At which biaxial strain in the (001) plane does the Poisson's ratio of GaAlN2 (P-4m2) reach 0.2645, within 0.0007? This is answered by calculations with PBEsol in Quantum ESPRESSO. Calculations are available only at the following settings: -1, -0.5, 0, +0.5 and +1 %.

Run 1 is made at +0.5 %. It gives 0.2579.

The value lies below the target, and a single point does not tell the direction, so we try −0.5 % next and obtain 0.2649.

This value satisfies the tolerance, so the protocol stops at this point.